Goal: a maximum zone-centre phonon frequency without LO shift of 212.0 cm⁻¹, within 10.0 cm⁻¹, among 12 crystals that contain silver. Method: PBEsol in Quantum ESPRESSO, applied to one candidate after another.

Previous calculations already give one property for each candidate. That property is the mean nearest-neighbour distance. The table shows it.

<table>
<tr><th>candidate</th><th>structure</th><th>mean nearest-neighbour distance (Å)</th></tr>
<tr><td>YAgS2</td><td>R-3m</td><td>2.73</td></tr>
<tr><td>AgBiO2</td><td>P6_3/mmc</td><td>2.12</td></tr>
<tr><td>Rb2InAgF6</td><td>Fm-3m</td><td>2.32</td></tr>
<tr><td>CoAg</td><td>NiAs type</td><td>2.67</td></tr>
<tr><td>Ag3Sn</td><td>Cu3Au type</td><td>2.94</td></tr>
<tr><td>Na3AgS2</td><td>Ibam</td><td>2.56</td></tr>
<tr><td>CdAgSb</td><td>half-Heusler</td><td>2.83</td></tr>
<tr><td>LiAgPtSn</td><td>F-43m</td><td>2.76</td></tr>
<tr><td>YAgSe2</td><td>P3m1</td><td>2.64</td></tr>
<tr><td>Ag3AsS3</td><td>R3c</td><td>2.35</td></tr>
<tr><td>MgZnAg2</td><td>Heusler</td><td>2.76</td></tr>
<tr><td>TaAgRu2</td><td>Heusler</td><td>2.70</td></tr>
</table>

For crystals that contain silver, mean nearest-neighbour distance and maximum zone-centre phonon frequency without LO shift tend to move in opposite directions. A larger mean nearest-neighbour distance mostly means a lower maximum zone-centre phonon frequency without LO shift. This trend steers the search.

We start with Ag3AsS3. The result is 356.4 cm⁻¹.

Too high. The next choice is YAgSe2, whose mean nearest-neighbour distance is larger, at 2.64 Å. Its result is 209.0 cm⁻¹.

This is the crystal we were looking for. Its result matches the target, 212.0 cm⁻¹.